## Band gap as a selection criterion for crystals that contain calcium

Problem: from 12 crystals that contain calcium, find a crystal with a band gap of 5.39 eV (tolerance 0.20 eV). The band gap is computed with r2SCAN in VASP for one candidate at a time.

Earlier calculations have already determined the mean nearest-neighbour distance of each candidate. These values are listed here.

| candidate | mean nearest-neighbour distance (Å) |
|---|---|
| CaSeO4 (I4_1/a) | 1.788 |
| Ba2SrCaAg4Bi4 (C2/m) | 3.065 |
| CaSiO3 (R-3c) | 1.732 |
| CaCu2Pt3 (Cmmm) | 2.644 |
| SrCaC2O6 (Pmc2_1) | 1.524 |
| Ca2SiSnP4 (I-4) | 2.430 |
| Ca2LaRuO6 (R-3) | 2.084 |
| Ca2HfSe4 (I4/mmm) | 2.642 |
| CaMgSi (half-Heusler) | 2.917 |
| CaBe2As2 (P-3m1) | 2.452 |
| SrCaZr2O6 (Imm2) | 2.156 |
| Ca2RuBiO6 (Fm-3m) | 2.164 |

For crystals that contain calcium, earlier results suggest that a larger mean nearest-neighbour distance usually comes with a smaller band gap, so the choice follows that trend.

We start with Ca2SiSnP4, which gives 1.68 eV.

The last value is too low. Choosing a smaller mean nearest-neighbour distance leads to SrCaC2O6, with a mean nearest-neighbour distance of 1.524 Å, which gives 5.47 eV.

Its result lies within the tolerance, so this is the crystal that was looked for.